Crystals that contain antimony: selection by maximum zone-centre phonon frequency without LO shift

Which of 14 crystals that contain antimony has a maximum zone-centre phonon frequency without LO shift of 177 cm⁻¹, within 20 cm⁻¹? To answer this, the maximum zone-centre phonon frequency without LO shift is computed with PET-OMat-S, using UPET, for one candidate at a time.

Before the search, the mean atomic mass of all candidates is known. The values are given below.

```
candidate	structure	mean atomic mass (u)
GaIn5Sb6	C2/m	114.53
Nb8Ni2SiSb	P422	84.21
In2AuSb3	Imm2	131.98
Al4SbAs3	P3m1	56.81
Ga2InSb3	P3m1	103.26
AlGaSbN	Pm	58.12
AlIn3Bi2Sb2	Cm	129.12
MnFeSb2O6	R3	45.03
Ga4InSb4As	R3m	95.57
Ca2HgSb	Heusler	100.63
La2ZnNiSb4	P-4m2	111.12
Ta3SbO10	P4mm	58.90
Ga4SbP3	Cm	61.70
AlGa2In3Sb6	P31m	103.45
```

Among crystals that contain antimony, a higher mean atomic mass has mostly gone with a lower maximum zone-centre phonon frequency without LO shift in earlier results, and the search makes use of this. For the first candidate, Ga2InSb3, the calculated maximum zone-centre phonon frequency without LO shift is 201 cm⁻¹. This is too high, so the next candidate should have a higher mean atomic mass: AlGa2In3Sb6, with 103.45 u. It gives 274 cm⁻¹. Contrary to the rule of thumb, AlGa2In3Sb6 gives a value further from the target. This shows that the mean atomic mass does not decide the outcome alone, and the search goes on. Because the last result is too high, the search moves to a crystal with a higher mean atomic mass, namely GaIn5Sb6 (114.53 u). The result is 137 cm⁻¹. The last two results, joined by a straight line, indicate a mean atomic mass of about 111.29 u. The next candidate is therefore La2ZnNiSb4, whose mean atomic mass of 111.12 u is closest, and the calculation gives 175 cm⁻¹. That result is within the tolerance, so this is the crystal that was sought.